# Finding the biaxial strain in the (0001) plane that gives SnSb2Te4 (R-3m) a target strain normal to the plane

At which biaxial strain in the (0001) plane does the strain normal to the plane of SnSb2Te4 (R-3m) come to −1.3 %, within 0.3 %? Calculations with LDA in CP2K answer the question. The data set contains runs at -2.4, -1.2, +1.2 and +2.4 % only.

We start at +2.4 % and obtain −2.6 %.

The current value is too low, and a crystal that is stretched in a plane usually gets thinner across it. The search therefore continues with −1.2 %, where it finds 1.3 %.

Drawing a straight line through the last two results, we expect the target at about +1.2 %. The run at +1.2 %, the nearest option, yields −1.3 %.

This value falls within the tolerance of the target, so the search ends here after three runs.